Here the question is at which pressure the lattice parameter c of Ti2V3MoN6 (P3m1) comes to 14.784 Å (within 0.020 Å). Calculations with MACE-MPA-0 in MACE 0.3.16 provide the answer. Runs are available at 0, 5, 10 and 15 GPa and at no other settings.

A first run at 0 GPa returns 14.912 Å. The value so far is too high. Since pressure usually shortens the lattice parameters, the next run moved to 10 GPa, which gave 14.647 Å. The linear estimate based on the last two runs is about 4.8 GPa. Running at 5 GPa, the nearest setting on offer, gives 14.770 Å. That result lies within the tolerance, and no further runs were needed. The search took three runs in total.